## Matching a set elastic constant C33 among crystals that contain magnesium

Using PET-OMat-S in UPET 0.3.1, candidates from 9 crystals that contain magnesium are calculated one after another until one has an elastic constant C33 of 57.79 GPa, within 2.00 GPa.

Earlier calculations give the following mean nearest-neighbour distance for the candidates.

| candidate | structure | mean nearest-neighbour distance (Å) |
|---|---|---|
| LiMg7 | P-6m2 | 3.130 |
| MgSiAs2 | P3m1 | 2.409 |
| Mg2SbCl | P3m1 | 2.633 |
| Mg6AuPd | P4/mmm | 2.976 |
| Mg4Cd4Se3S5 | R3m | 2.536 |
| MgAl3Si8 | R-3m | 2.513 |
| Mg5TeSe2S2 | R3m | 2.542 |
| Mg5Co9P7 | P-6 | 2.297 |
| MgPtAs2 | R3m | 2.455 |

Among crystals that contain magnesium, a larger mean nearest-neighbour distance has mostly gone with a lower elastic constant C33 in earlier results, and the choice follows this. The first candidate is MgAl3Si8. Its elastic constant C33 comes out at 99.97 GPa. That is too high, so a crystal with a larger mean nearest-neighbour distance is next: Mg2SbCl, at 2.633 Å. It gives 58.52 GPa. This crystal is the one looked for, found after two runs.